## GaAl3N4 (P-43m): density against pressure

At which pressure does the density of GaAl3N4 (P-43m) reach 4.13 g/cm³, within 0.02 g/cm³? Calculations with r2SCAN in VASP 6.6.1 answer this. The settings available for runs are 0, 5, 10 and 20 GPa, and no others.

At 20 GPa, the first run yields 4.37 g/cm³. The current value is too high. The next setting follows from physics, because pressure raises the density. We choose 10 GPa. It yields 4.21 g/cm³. The last two runs, joined by a straight line, hit the target near 5.0 GPa. The closest available setting is 5 GPa, which gives 4.12 g/cm³. The result lies within the tolerance. No further runs are needed.